We look for the pressure that brings the density of Li2NbBiSe6 (R-3) to 6.45 g/cm³ (tolerance 0.03 g/cm³), calculating with PBEsol in CP2K 2026.2. Only the settings 0, 1.5, 3 and 6 GPa are available for runs.

The search begins at 0 GPa, with a result of 5.77 g/cm³. The current result is too low, and pressure raises the density. The search therefore moves to 1.5 GPa and obtains 5.99 g/cm³. From a linear estimate the target lies at about 4.6 GPa. Running at the nearest setting, 6 GPa, yields 6.44 g/cm³. The result lies within the tolerance, and the search ends after three runs.